The biaxial strain in the (0001) plane is sought at which Al2PN (R3m) has a mean nearest-neighbour distance of 2.018 Å, within 0.001 Å, using calculations with PET-MAD-S 1.6 in UPET. No settings other than -1.5, -0.75, 0, +0.75 and +1.5 % were accessible to the calculations.

Starting at +1.5 %, the result is 2.032 Å. Since stretching a crystal usually moves its atoms apart and the present value is too high, 0 % is the natural next setting. It yields 2.023 Å. A straight line through the last two runs reaches the target at about -0.83 %. The nearest available setting, -0.75 %, gives 2.018 Å. This lies within the tolerance, and the search ends after three runs.